The biaxial strain in the (010) plane required for a chosen volume per atom in ZnCd2Te3 (Imm2)

Our task is to locate the biaxial strain in the (010) plane that brings the volume per atom of ZnCd2Te3 (Imm2) to 31.16 Å³, within 0.07 Å³, by means of bond-order calculations in LAMMPS. The search is restricted to the settings at which runs can be performed, namely -3, -2, -1 and 0 %.

The calculation at 0 %, our starting point, gives 31.67 Å³.

As the value found so far is too high and stretching a crystal usually gives it more volume, the search continues with -1 %. The result at this setting is 31.30 Å³.

Since the last step moved toward the target without reaching it, we continue to -3 %, where the result is 30.62 Å³.

Since the target is bracketed by the runs at -3 % and -1 %, the next run is at -2 %, between the two. It gives 30.95 Å³.

The settings -2 % and -1 % are neighbours, and their results bracket the target of 31.16 Å³. Neither result, however, lies within the tolerance. The closer of the two is -1 %, with 31.30 Å³. A straight line between the two results reaches the target at about -1.4 %.

The table that follows records each of the preceding runs, listed in the order in which they were carried out.

| strain (%) | volume per atom (Å³) |
|---|---|
| 0 | 31.67 |
| -1 | 31.30 |
| -3 | 30.62 |
| -2 | 30.95 |